### On the choice of thickness of a hydrogen-capped film with (111) faces that gives Si (diamond) a desired electron affinity

For Si (diamond), the aim is to find the thickness of a hydrogen-capped film with (111) faces at which the electron affinity comes to 3.50 eV within 0.01 eV. Calculations with HSE06, carried out in VASP, settle the matter. It should be said that the structures were not relaxed in these calculations but had been relaxed beforehand with PBE. The calculations, however, can be carried out only at the settings 9.5, 12.6, 15.8 and 19 Å, and the answer must therefore be sought among these values.

The search opens with a run at 19 Å, which gives 3.59 eV. The search began at an end of the available settings, where the result proved too high. With every remaining option on the opposite side, the natural next step was 15.8 Å, and it produced 3.55 eV. The last step went the right way but not far enough, so the next run goes further, to 12.6 Å. It gives 3.50 eV. With this value inside the tolerance, the search comes to an end.